Using UPET with PET-OMat-S, the defect formation energy is calculated for one candidate at a time, to find which of 14 germanium vacancies in crystals that contain oxygen has a value of 9.760 eV, within 0.100 eV.

Earlier calculations give the maximum shift of a host atom for every candidate, as shown in the following table.

| candidate | crystal structure | defect | max. shift of a host atom (Å) |
|---|---|---|---|
| SiGe3O8 | P2/m | Ge vacancy (site 1 of 2), cell of 47 atoms | 0.11 |
| SiGeN2O | Cm | Ge vacancy, cell of 29 atoms | 0.37 |
| ZnCdGe2O6 | R3 | Ge vacancy (site 2 of 2), cell of 39 atoms | 0.62 |
| Mg2GeSnO6 | R3 | Ge vacancy, cell of 39 atoms | 0.26 |
| Mg2SiGeO6 | R3 | Ge vacancy, cell of 39 atoms | 0.35 |
| Zn2GeO4 | I-42d | Ge vacancy, cell of 27 atoms | 0.30 |
| ZnCdGeSnO6 | R3 | Ge vacancy, cell of 39 atoms | 0.95 |
| SiGeO4 | Pmmm | Ge vacancy (site 1 of 2), cell of 35 atoms | 0.11 |
| HfGe2SnO8 | C222 | Ge vacancy, cell of 35 atoms | 0.51 |
| Ge4SN4O | Cm | Ge vacancy (4-fold site), cell of 29 atoms | 0.35 |
| BaCaGe2O6 | P4/mmm | Ge vacancy, cell of 39 atoms | 0.30 |
| PbGeO3 | R3c | Ge vacancy, cell of 29 atoms | 0.65 |
| ZnGeO3 | R-3 | Ge vacancy, cell of 39 atoms | 0.48 |
| GeSnO4 | Pmn2_1 | Ge vacancy, cell of 23 atoms | 0.36 |

Among germanium vacancies in crystals that contain oxygen, the defect formation energy has mostly been found to decrease as the maximum shift of a host atom becomes larger in earlier results, so this helped decide which candidate to try next. The Ge vacancy in Zn2GeO4 is calculated first, with a result of 10.692 eV. Since the result is above the target, a crystal with a larger maximum shift of a host atom is chosen next. This is the Ge vacancy in SiGeN2O, whose maximum shift of a host atom is 0.37 Å, and it gives 9.807 eV. This is within the tolerance of the target, so this crystal is the one that was looked for.